### Finding the strain along [1-100] under uniaxial stress that gives LiNbS3 (R-3) the wanted uniaxial stress

This entry searches for the strain along [1-100] under uniaxial stress at which the uniaxial stress of LiNbS3 (R-3) is 1.02 GPa, allowing 0.10 GPa. PBEsol calculations in VASP supply the values. Runs are possible only at the following settings: -1.5, -0.75, +0.75 and +1.5 %.

The run at -1.5 % comes out at -1.09 GPa. The value so far is too low. Since more stretching needs more tensile stress, the next run moves to +0.75 %, which gives 0.53 GPa. Linearly, the last two runs point to about +1.43 %. The run at +1.5 %, as close as the settings allow, gives 1.06 GPa. The result is within the tolerance, so no further runs are needed. The search took three runs in total.